**Finding the biaxial strain in the (001) plane at which Pb4Te2SeS (Pmm2) reaches a given mean nearest-neighbour distance**

At which biaxial strain in the (001) plane would the mean nearest-neighbour distance of Pb4Te2SeS (Pmm2) come to 3.0632 Å, within 0.0020 Å? This was determined by PBE calculations in the unnamed code. Runs were possible only at the following settings: -1.6, -0.8, 0, +0.8 and +1.6 %.

A first calculation was made at 0 %. The result was 3.0848 Å. Because stretching a crystal usually moves its atoms apart, a result that was too high indicated which side to search next. The workflow ran -1.6 % and obtained 3.0644 Å. This value was accepted as within the tolerance, which ended the search.